## AlIn7As6P2 (Pm): adjusting pressure to reach a set lattice parameter a

We looked for the pressure at which AlIn7As6P2 (Pm) has a lattice parameter a of 8.41 Å, to within 0.01 Å, using PBE in Quantum ESPRESSO 7.5. Calculations could be set up at 0, 2, 4 and 6 GPa and at no other settings.

The search began at 6 GPa. The result was 8.34 Å. Because pressure usually shortens the lattice parameters and the last result was too low, the next setting followed directly: 2 GPa. Its run gave 8.49 Å. Following a straight line through the last two points, the target should be reached near 4.1 GPa. We used 4 GPa, the nearest available setting, and obtained 8.41 Å. That result met the target of 8.41 Å, and no further runs were made.